## Adjusting the pressure to set the change in volume per atom of BaSrZr2O6 (P4/mmm)

Calculations at the rSCAN level in VASP were used to locate the pressure at which BaSrZr2O6 (P4/mmm) attains a change in volume per atom of -0.87 %, to within 0.10 %. Runs can be carried out only at 1.5, 3, 4.5 and 6 GPa, with no intermediate settings.

Starting at 3 GPa, we obtain -1.72 %.

With the value below the target and only one point available, we added a run at 6 GPa, which yields -3.30 %.

A straight line through the last two runs reaches the target at about 1.4 GPa. The nearest available setting is 1.5 GPa, which gives -0.88 %.

The result lies close enough to -0.87 % to fall within the tolerance, and no further runs are needed.